# Effective electron mass among crystals that contain magnesium

The question addressed here is which of 10 crystals that contain magnesium has an effective electron mass of 0.39 mₑ, within 0.01 mₑ. The effective electron mass is calculated for one candidate at a time with PBEsol in VASP 6.6.1.

The band gaps of the candidates are known from previous calculations and are given below.

| candidate | structure | band gap (eV) |
|---|---|---|
| Mg4ZnCd3Te8 | R3m | 1.260 |
| Mg4HfSnO8 | C2/m | 3.053 |
| MgCdSi2P4 | I-4 | 1.334 |
| Mg4Te3Se | P3m1 | 1.933 |
| MgGeO3 | C2/c | 2.588 |
| Mg3Zn3Cd2O8 | Cm | 0.601 |
| MgZn5TeSe3S2 | Pm | 0.770 |
| Mg3HgO4 | Cm | 0.578 |
| MgZnCd2Te3S | P1 | 1.075 |
| MgSiO3 | C2/c | 4.565 |

Earlier results for crystals that contain magnesium show that those with a larger band gap mostly have a larger effective electron mass, and this tendency guides the choice of candidates.

The first calculation concerns Mg4Te3Se and yields an effective electron mass of 0.20 mₑ.

As the result is too low, Mg4HfSnO8 is chosen next, its band gap of 3.053 eV being larger. It produces 0.36 mₑ.

This result is too low, so a crystal with a larger band gap is taken next: MgSiO3, whose band gap is 4.565 eV. It gives 0.43 mₑ.

Taken together with the guiding rule, the results place the band gap of the desired crystal between 3.053 eV and 4.565 eV, in keeping with the target of 0.39 mₑ. No candidate yet to be examined has a band gap in this range, and the search therefore concluded without a result. Of the crystals computed, Mg4HfSnO8 came closest, with 0.36 mₑ.